### Reaching a chosen volume per atom in ReMoS4 (R3m) by adjusting the pressure

The target is a volume per atom of 16.6 Å³ (within 0.1 Å³) for ReMoS4 (R3m). Calculations with r2SCAN+D3(BJ) in VASP locate the required pressure. Within this study, simulations are restricted to 0, 1.5, 3 and 6 GPa.

Starting from 0 GPa, the result is 18.0 Å³. Because pressure lowers the volume per atom, a result that is too high points to 3 GPa as the next setting. This run gives 16.9 Å³. Since the previous step did not go far enough, 6 GPa is tried and returns 16.2 Å³. For the target of 16.6 Å³, the two neighbouring settings 3 GPa and 6 GPa give results on either side, both outside the tolerance. Closest among them is 3 GPa, with 16.9 Å³. Drawing a straight line between the two results gives about 4.3 GPa.

For reference, each run is given below in chronological order.

| pressure (GPa) | volume per atom (Å³) |
|---|---|
| 0 | 18.0 |
| 3 | 16.9 |
| 6 | 16.2 |